# Biaxial strain in the (110) plane as a control on the volume per atom of Ir (fcc)

Using LDA in GPAW, we look for the biaxial strain in the (110) plane that brings the volume per atom of Ir (fcc) to 14.02 Å³, allowing a tolerance of 0.06 Å³. Calculations are available only at the following settings: -3, -1.5, 0, +1.5 and +3 %.

At -1.5 %, the initial run returns 13.47 Å³.

The current value is too low, and the physics offers a clear guide here: stretching a crystal usually gives it more volume. Following this, the search turns to +1.5 %, where the value is 14.06 Å³.

With the result now inside the tolerance, the search ends. It required two runs in all.

An interpolation between the runs places the exact value of 14.02 Å³ near +1.30 %.